## Searching crystals of space group P6/mmm for a chosen formation energy

This example searches 8 crystals of space group P6/mmm for a formation energy of 0.102 eV/atom, within 0.020 eV/atom. Using MACE with MACE-MPA-0, we calculate the candidates one by one. Each candidate's mean nearest-neighbour distance has been calculated before, and the values are summarised below.

| candidate | mean nearest-neighbour distance (Å) |
|---|---|
| TlBi2 | 3.34 |
| TiCo6Ge6 | 2.43 |
| Ag2Pb | 2.97 |
| FeSn | 2.66 |
| HfCo6Ge6 | 2.44 |
| CoCu2Ag | 2.54 |
| ZrCo6Ge6 | 2.45 |
| In2Ni3Sb | 2.64 |

For crystals of space group P6/mmm, a larger mean nearest-neighbour distance has mostly gone together with a higher formation energy in earlier results. We use this to decide which candidate to try. Our first choice is FeSn, and its formation energy turns out to be −0.006 eV/atom. That is too low, so the next candidate should have a larger mean nearest-neighbour distance: Ag2Pb, at 2.97 Å. It gives 0.113 eV/atom. That is close enough to 0.102 eV/atom, and the search ends with this crystal.